## Reaching a chosen formation energy in Ta2Se3 (P2_1/m) by adjusting share of Ta replaced by Nb

For Ta2Se3 (P2_1/m), we search for the share of Ta replaced by Nb that yields a formation energy of -0.8400 eV/atom, allowing a deviation of 0.0060 eV/atom. Each trial is a calculation with PET-OMAD-S in UPET 0.3.1. Runs can be made at 0, 25, 50, 75 and 100 %, but not at values in between or beyond these.

A first calculation at 0 % returns -0.8006 eV/atom. An extreme setting was used for the first run, and the value it produced is too high. This leaves settings on one side only, and the natural next step is 25 %. That run gives -0.8268 eV/atom.

Moving further in the same direction, to 75 %, follows from the last step having come up short. The result there is -0.8786 eV/atom. Because the target falls between the values found at 25 % and 75 %, we next try 50 %, which gives -0.8547 eV/atom. Although the target of -0.8400 eV/atom lies between the results for 25 % and 50 %, which are neighbours among the available settings, neither result is within the tolerance, so no setting meets the requirement. The nearest is 25 %, giving -0.8268 eV/atom. Interpolating linearly between the two suggests that the target would be reached at roughly 37 %.